The share of Hf replaced by Zr at which the volume per atom of Hf4CN3 (R-3m) attains 12.33 Å³, within 0.03 Å³, was located by means of r2SCAN calculations in VASP. Runs are available at 0, 37.5, 62.5, 87.5 and 100 % and at no other settings.

The first run was performed at 0 % and gave 11.73 Å³. The result at the limiting setting was too low, which left a single direction open for the search. The value obtained with 62.5 % was 12.11 Å³. A linear estimate based on the last two runs places the target near 99 %. We therefore calculated at 100 %, the closest available setting, and obtained 12.33 Å³. With this value inside the tolerance, the search was concluded.

The following table gathers every run mentioned in this section, arranged in the order in which each was made.

| share replaced (%) | volume per atom (Å³) |
|---|---|
| 0 | 11.73 |
| 62.5 | 12.11 |
| 100 | 12.33 |